**Finding the share of S replaced by Se that gives SnS (Pnma) a chosen density**

To find the share of S replaced by Se for which the density of SnS (Pnma) is 5.878 g/cm³ (within 0.050 g/cm³), I ran a series of rev-vdW-DF2 calculations in VASP. Only 0, 37.5, 62.5, 87.5 and 100 % can be used as settings.

Starting at 62.5 %, I obtain 5.673 g/cm³. The first result lies below the target. To find out which way to go, I made a second run at 0 % and obtained 5.088 g/cm³. Drawing a straight line through the two most recent results puts the target at roughly 84 %. The nearest setting I can use is 87.5 %. It gives 5.906 g/cm³. This falls within the tolerance, which ends the search after three runs.